Using PET-OMat-S in UPET, we calculate the longitudinal speed of sound of one candidate at a time, looking among 9 crystals that contain aluminium for one that gives 5.69 km/s within 0.09 km/s.

The table below gives the mean atomic mass of each candidate, which we know beforehand.

```
candidate     structure  mean atomic mass (u)
Al6Pt6W              Cm                   117
Al2TeSe4           I4/m                    71
Al3NiCuRu          Amm2                    51
ScAlGa2In2N6         Cm                    44
TaMnAlNi          F-43m                    80
La3AlC            Pm-3m                    91
VAlSiC              R3m                    30
Y4AlInN6           P3m1                    48
Nb3AlRhMo3         Pmm2                    87
```

Earlier results tell us something helpful about crystals that contain aluminium: those with a higher mean atomic mass mostly have a lower longitudinal speed of sound. We let this guide the search.

We start with La3AlC. The calculation gives 4.30 km/s. We are below the target, so we go to Al2TeSe4, whose mean atomic mass of 71 u is lower. This gives 3.27 km/s. For Al2TeSe4 the value went the wrong way, which the rule of thumb did not predict. This shows the mean atomic mass is only part of the story, and the search continues. To bring the value up toward the target, we try VAlSiC, with a lower mean atomic mass of 30 u. The result is 8.05 km/s. A linear estimate from the last two results suggests a mean atomic mass of about 50 u. Among the crystals still left, Al3NiCuRu is nearest, at 51 u. Its result is 5.73 km/s. This is within the tolerance of the target, so this crystal is the one we were looking for.